### Search over biaxial strain in the (001) plane for a chosen strain normal to the plane of MgZr2O5 (Cmcm)

Using MACE-MPA-0 in MACE 0.3.16, I searched for the biaxial strain in the (001) plane at which MgZr2O5 (Cmcm) has a strain normal to the plane of 0.901 %, to within 0.100 %. The available runs cover -1.5, -0.75, +0.75 and +1.5 % and nothing in between.

The first run, at -1.5 %, gives 1.143 %. With the value too high, I used what is known from physics: a crystal that is stretched in a plane usually gets thinner across it. That pointed me to -0.75 %, and the run gave 0.557 %. No available setting hits the target of 0.901 % within the tolerance. It lies between the results of -1.5 % and -0.75 %, which are next to each other. Of these two, -1.5 % comes closest, giving 1.143 %. By a straight line between them, the target would be reached at about -1.19 %.